## Tuning the density of Zr2HfPb3Se9 (P3m1) by pressure

The study seeks the pressure at which Zr2HfPb3Se9 (P3m1) has a density of 6.213 g/cm³, within 0.030 g/cm³. We run PET-OMat-S in UPET 0.3.1 to find it. Runs are available at 0, 1, 2 and 4 GPa and at no other setting.

We start at 0 GPa and obtain 6.154 g/cm³. With the value too low, the study turns to the side that the physics favours, because pressure raises the density. It runs 1 GPa and obtains 6.289 g/cm³. No available setting meets the tolerance. The neighbouring settings 0 GPa and 1 GPa bracket the target of 6.213 g/cm³, yet both miss it. Of the two, 0 GPa comes closest at 6.154 g/cm³. Linear interpolation places the target at about 0.4 GPa.